**Finding a crystal with a set mean nearest-neighbour distance among crystals that contain niobium**

The question was which of 13 crystals that contain niobium has a mean nearest-neighbour distance of 2.18 Å, within 0.04 Å. We calculated the mean nearest-neighbour distance for one candidate at a time with r2SCAN in VASP 6.6.1. Each candidate's mean atomic mass was available before the search:

| candidate | mean atomic mass (u) |
|---|---|
| NbCrF6 (I4/mmm) | 32 |
| Ta5NbPtIr (Pmm2) | 173 |
| NbSb2 (C2/m) | 112 |
| NbFe3 (Fm-3m) | 65 |
| TaNb (Cmmm) | 137 |
| Na2TaNbO6 (C2) | 42 |
| NbBiO4 (Cmmm) | 61 |
| Nb2CoNi2Si4 (P3m1) | 53 |
| Ti3NbO8 (P6_3mc) | 30 |
| NbAl5Pt2 (I4/mmm) | 77 |
| Ta3NbC4 (Pm-3m) | 85 |
| NbS (zinc blende) | 62 |
| Nb2AsP (Pc) | 73 |

For crystals that contain niobium, earlier results indicated that the mean nearest-neighbour distance is mostly larger where the mean atomic mass is higher. The choice was guided by this.

The first candidate was Nb2AsP, and its mean nearest-neighbour distance came out as 2.57 Å. This was too high, so a crystal with a lower mean atomic mass came next: Ti3NbO8, whose mean atomic mass is 30 u. It gave 1.96 Å. From a linear estimate through the last two results, the target lay near a mean atomic mass of 46 u. Of the candidates left, Na2TaNbO6 came closest with 42 u. It gave 2.04 Å. Joining the last two results by a straight line gave a mean atomic mass of about 63 u. We took NbS, the nearest remaining candidate at 62 u, and got 2.37 Å. The last two results, on a straight line, pointed to a mean atomic mass of about 50 u. Among those left, Nb2CoNi2Si4 (53 u) was nearest. Its result was 2.35 Å. No crystal was found. The rule used for the search, together with the results up to that point, placed the required mean atomic mass between 42 u and 53 u. None of the remaining candidates had a value there. Of the crystals computed, Na2TaNbO6 came closest, with 2.04 Å.